## Reaching a target mean nearest-neighbour distance for Si3Ge5 (Pmm2) by adjusting the biaxial strain in the (100) plane

Here is our question. At which biaxial strain in the (100) plane does the mean nearest-neighbour distance of Si3Ge5 (Pmm2) reach 2.411 Å, within 0.002 Å? We answer it with Tersoff calculations in LAMMPS 22 Jul 2025. Only the following settings can be chosen for a run: -1.5, -0.75, 0, +0.75 and +1.5 %.

The first run is at 0 %. It gives 2.394 Å. The current value is too low. Here the physics helps, since stretching a crystal usually moves its atoms apart. The next setting is therefore +1.5 %. It gives 2.412 Å. We have hit the target within the tolerance. The search is over.